### Which of the point defects in crystals that contain germanium has the wanted maximum gap near the Fermi level

Which of 10 point defects in crystals that contain germanium has a maximum gap near the Fermi level of 2.3 eV, within 0.1 eV? Candidates are calculated one at a time with PBEsol in Quantum ESPRESSO. Known distances to the site's neighbours of the candidates, taken from earlier calculations:

```
candidate  crystal structure                      defect  mean distance to neighbours (Å)
Ge3Sn3N8                 P-6   S-doped, cell of 28 atoms                             2.46
SiGeN2O                   Cm   P-doped, cell of 30 atoms                             2.21
Ge3N4                 P6_3/m   S-doped, cell of 28 atoms                             2.25
Si2GeO6                   C2                     4.17% N                             1.77
Si3GeO8                 Cmmm  Ga-doped, cell of 24 atoms                             1.93
TiSi2GeO8                 Pm  Ga-doped, cell of 48 atoms                             1.94
Si3Ge3N8                 P-6                     12.5% O                             1.94
Si3Ge5Sn2                 C2                       20% C                             2.07
Si4GeC5                 P3m1  Al-doped, cell of 40 atoms                             1.97
HfGe3O8                 Cmmm                     6.25% N                             1.97
```

Within point defects in crystals that contain germanium, earlier results mostly pair a larger distance to the site's neighbours with a smaller maximum gap near the Fermi level. The selection follows this.

First candidate: Ga-doped Si3GeO8, with a maximum gap near the Fermi level of 3.6 eV.

Above target, so the next pick is P-doped SiGeN2O, whose distance to the site's neighbours, 2.21 Å, is larger. Result: 1.8 eV.

A linear estimate from the last two results places the target near a distance to the site's neighbours of 2.13 Å. The closest remaining candidate is Si3Ge5Sn2 with 20% C (2.07 Å), which gives 0.2 eV.

Against expectation, Si3Ge5Sn2 with 20% C lands further from the target. Clearly distance to the site's neighbours is not the only factor, and the search continues. With the value too low, Si3Ge3N8 with 12.5% O comes next for its smaller distance to the site's neighbours of 1.94 Å, and it gives 2.2 eV.

That matches the target within tolerance, and the search ends with this crystal.